### Biaxial strain in the (0001) plane as a means of setting the maximum zone-centre phonon frequency without LO shift of MoTeSe (P-6m2)

At which biaxial strain in the (0001) plane does the maximum zone-centre phonon frequency without LO shift of MoTeSe (P-6m2) reach 336.21 cm⁻¹, within 0.50 cm⁻¹? This was determined by rev-vdW-DF2 calculations in Quantum ESPRESSO. Results can be obtained at -3, -2, -1 and 0 %, but not at intermediate or further settings.

At 0 %, the initial calculation yields 328.91 cm⁻¹. The value from the first run, taken at an end of the range, was too low. Since the search cannot go further in that direction, it proceeds to -2 %, where the value is 335.90 cm⁻¹. The tolerance is satisfied with this run, which concludes the search after two runs.